### Screening of crystals that contain indium for a prescribed formation energy

The question is which of 10 crystals that contain indium has a formation energy equal to -0.415 eV/atom to within 0.040 eV/atom. Candidates are calculated one after another with r2SCAN+D3(BJ)-ATM, using the unnamed code.

Each candidate is listed with its mean atomic mass, which does not need to be calculated.

| candidate | mean atomic mass (u) |
|---|---|
| Al2InAsP2 (P3m1) | 50.94 |
| Li2In2SeS3 (C2) | 52.33 |
| CuInS2 (P-4m2) | 60.62 |
| Sc3Al3Ga3In2BN12 (P3) | 34.73 |
| Ga3InAsN3 (Amm2) | 55.12 |
| YV2InO8 (I-4) | 36.13 |
| YScInN3 (Imm2) | 48.45 |
| In6Sb2As3P (Cm) | 99.02 |
| GaInSe2 (P-6m2) | 85.62 |
| InAgTeO (P3m1) | 91.57 |

Selection rule, valid for crystals that contain indium: a higher mean atomic mass mostly indicates a higher formation energy, according to earlier results. Starting with YV2InO8, the calculation yields a formation energy of -2.769 eV/atom. To raise the result, InAgTeO is chosen, whose mean atomic mass is higher (91.57 u). Its value is -0.458 eV/atom. Linear estimate: target at mean atomic mass ≈ 92.60 u. Nearest remaining candidate: In6Sb2As3P, mean atomic mass 99.02 u. Result: -0.085 eV/atom. The search ends here without a candidate. According to the rule that guided it and the values computed so far, the wanted crystal would have a mean atomic mass from 91.57 u to 99.02 u, and none of the candidates not yet computed lies in that interval. Of the crystals computed, InAgTeO came closest, at -0.458 eV/atom.